The thickness of a film with (110) faces at which the mean nearest-neighbour distance of BeTe (zinc blende) reaches 2.381 Å, within 0.001 Å, is sought. It is determined by calculations with PET-OMAD-S in UPET. The available settings are restricted to 5.9, 9.9, 13.9 and 17.8 Å.

At 13.9 Å, a value of 2.400 Å is obtained.

As the result is too high and a single run does not indicate the direction, a second calculation is performed at 5.9 Å, yielding 2.380 Å. The tolerance is met, and no further runs are needed. In all, two runs were made.